At which biaxial strain in the (0001) plane does LiAlS2 (P3m1) attain a band gap of 1.48 eV, within 0.02 eV? PBEsol calculations in Quantum ESPRESSO address this. Within this study, simulations are restricted to -3, -1.5, 0, +1.5 and +3 %.

Starting from +3 %, the result is 1.27 eV. Here the first setting, taken from one end of the range, gave too low a result. Consequently, the search moves to 0 %, which gives 1.49 eV. The result agrees with the target of 1.48 eV within the tolerance, and the search is complete. An interpolation between the runs places the exact value of 1.48 eV near +0.14 %.